For Li2InNi (F-43m), the aim is an in-plane stress of 3.202 GPa, within 0.300 GPa. The question is what biaxial strain in the (111) plane gets there, and PBEsol calculations in VASP 6.6.1 answer it. Here the choice is restricted: a run can be set up at -2.4, -1.2, +1.2 and +2.4 %, but nowhere else.

The first run, at −1.2 %, gives −1.798 GPa.

The result so far is too low, and physics points the way: more stretching needs more tensile stress. Moving accordingly to +2.4 % gives 3.263 GPa.

With that, the target of 3.202 GPa is met within the tolerance after two runs.